At which biaxial strain in the (001) plane does the density of Fe2CoPd (P4/mmm) come to 9.18 g/cm³, within 0.01 g/cm³? This is determined here with CHGNet 0.3.0 calculations carried out in the chgnet package. For this question, the available settings are -1.5, -1, -0.5 and 0 %. Runs at any setting in between cannot be made.

At 0 %, the first run gives a value of 9.13 g/cm³. Stretching a crystal usually lowers its density, as is known from physics. With the current value too low, this fixes the side on which the next setting lies, and −1 % was therefore run. Its result was 9.18 g/cm³. The value now agrees with the target of 9.18 g/cm³ within the tolerance, and the search is complete after two runs.